**Finding the biaxial strain in the (001) plane that sets the density of CeAlSn (I4_1md)**

At which biaxial strain in the (001) plane does the density of CeAlSn (I4_1md) reach 6.394 g/cm³, within 0.010 g/cm³? Calculations with PBEsol in GPAW answer this. Only the values -2.4, -1.6, -0.8 and 0 % can be sampled in the calculations.

The search begins at 0 %, which gives 6.362 g/cm³. The value so far is too low. We know that stretching a crystal usually lowers its density. The next run therefore used -1.6 %. It gave 6.483 g/cm³. The runs at -1.6 % and 0 % lie on either side of the target. The next setting, -0.8 %, lies between them and gives 6.423 g/cm³. The results for -0.8 % and 0 % lie on either side of the target of 6.394 g/cm³. These settings are neighbours. Neither is within the tolerance, so no setting fits. The nearest result is 6.423 g/cm³, from -0.8 %. Between the two, a straight line reaches the target at about -0.42 %.